**Mg2ZnO3 (Pmmm): lattice parameter a controlled by pressure**

The target is a lattice parameter a of 2.956 Å for Mg2ZnO3 (Pmmm), to within 0.002 Å. The setting varied is pressure, and each run uses rigid-ion Morse in LAMMPS 22 Jul 2025. Of all possible settings, only 0, 1.5, 3, 4.5 and 6 GPa are covered by calculations.

A first calculation at 0 GPa returns 2.981 Å.

The value so far is too high. Since pressure usually shortens the lattice parameters, the next setting is 1.5 GPa, on the side this points to. It gives 2.972 Å.

A straight line through the last two runs reaches the target at about 4.2 GPa. The nearest available setting is 4.5 GPa, which gives 2.957 Å.

That result meets the target of 2.956 Å within the tolerance, so no further runs are needed.